Among 14 crystals with the wurtzite structure, the task is to find a crystal whose lattice parameter a is 2.52 Å to within 0.06 Å. The lattice parameter a is calculated with PET-MAD-S 1.6, in UPET, candidate by candidate.

The candidates are listed below with their mean atomic mass, which is already known.

| candidate | mean atomic mass (u) |
|---|---|
| BeSe | 43.99 |
| InSb | 118.29 |
| BN | 12.41 |
| CuCl | 49.50 |
| BeS | 20.54 |
| GaP | 50.35 |
| InP | 72.90 |
| LiCl | 21.20 |
| AlSb | 74.37 |
| HgSe | 139.78 |
| GeS | 52.34 |
| AlP | 28.98 |
| BiAs | 141.95 |
| BP | 20.89 |

In crystals with the wurtzite structure, as earlier results show, a larger lattice parameter a mostly accompanies a higher mean atomic mass. The search uses this as a guide.

The search starts with BiAs, which gives 5.05 Å. Too high, so the search moves to a lower mean atomic mass and takes BN, with 12.41 u. The result is 2.54 Å. The search ends with this crystal, which meets the target after two runs.